For ScBiO3 (Pnma), the strain along [100] under uniaxial stress is sought that gives a density of 7.423 g/cm³ to within 0.008 g/cm³. Each setting is evaluated with SevenNet-l3i5 in SevenNet 0.13.0. Runs can be carried out at -3, -1.5, 0, +1.5 and +3 %, and at no other settings.

A first calculation is made at 0 % and gives 7.511 g/cm³. As the result is too high and stretching a crystal usually lowers its density, the search moves to +3 %. That run gives 7.427 g/cm³. That value is acceptable, and the search is complete.